### Which biaxial strain in the (001) plane gives the density we want for Cu3Pd (Cu3Au type)

We want the biaxial strain in the (001) plane at which Cu3Pd (Cu3Au type) has a density of 9.875 g/cm³, to within 0.007 g/cm³. To find it we run r2SCAN in the unnamed plane-wave code at several settings. The setup allows runs at -0.8, 0, +0.8 and +1.6 % and at nothing in between.

The first run, at -0.8 %, gives 10.011 g/cm³. The value so far is too high. Since stretching a crystal usually lowers its density, the next setting to try is 0 %, which gives 9.958 g/cm³. Fitting a straight line to the last two runs gives an estimate of about +1.25 %. We take +1.6 %, as close as we can get, and obtain 9.871 g/cm³. This is close enough to the target of 9.875 g/cm³, and the search stops after three runs.